**Selecting among crystals of three elements by volume per atom**

Among 11 crystals of three elements, one with a volume per atom of 14.48 Å³, within 0.90 Å³, is sought. Calculations use revTPSS in VASP, one candidate per run.

Known mean atomic mass for all candidates is listed below.

| candidate | mean atomic mass (u) |
|---|---|
| TiBiO3 (cubic perovskite) | 60.97 |
| K3SbBr6 (Fm-3m) | 71.85 |
| Ba2Ta2O7 (Fd-3m) | 68.05 |
| BaSnO3 (cubic perovskite) | 60.81 |
| Cd4Te3Se (P-43m) | 113.93 |
| ZrGeN2 (P4/mmm) | 47.97 |
| Na2HCl (R-3m) | 20.61 |
| SiGe4Sn5 (Cm) | 91.22 |
| TiSi3O8 (P2/m) | 21.68 |
| NaSnBi2 (P4/mmm) | 139.91 |
| Nb4AlC3 (P6_3/mmc) | 54.33 |

In earlier results for crystals of three elements, the mean atomic mass and the volume per atom mostly rise together. A candidate with a higher mean atomic mass is therefore expected to have a larger volume per atom.

Starting with ZrGeN2, the calculated volume per atom is 12.03 Å³.

The result is below target. Next is Nb4AlC3, with a higher mean atomic mass of 54.33 u, giving 12.85 Å³.

To raise the value, BaSnO3 (mean atomic mass 60.81 u, so higher) is tried: 14.33 Å³.

That meets the target within the tolerance. This crystal is the one sought, and the search ends here.